# Search for the strain along [0001] under uniaxial stress that sets the volume per atom of AlCu (R-3m)

At what strain along [0001] under uniaxial stress does the volume per atom of AlCu (R-3m) reach 13.335 Å³, within 0.010 Å³? Calculations with PET-OMAD-S in UPET 0.3.1 are used to answer this. Calculations are available only at 0, +0.5, +1 and +1.5 %.

The first run, at 0 %, gives 13.251 Å³. It is known that stretching a crystal usually gives it more volume. With the value so far too low, the search moves to +1 %, which yields 13.355 Å³.

The runs at 0 % and +1 % lie on either side of the target. At +0.5 %, between them, the value is 13.304 Å³. None of the available settings gives a result within the tolerance. The target 13.335 Å³ lies between the results of the neighbours +0.5 % and +1 %. The closer one is +1 %, at 13.355 Å³. A linear estimate places the target at about +0.80 %.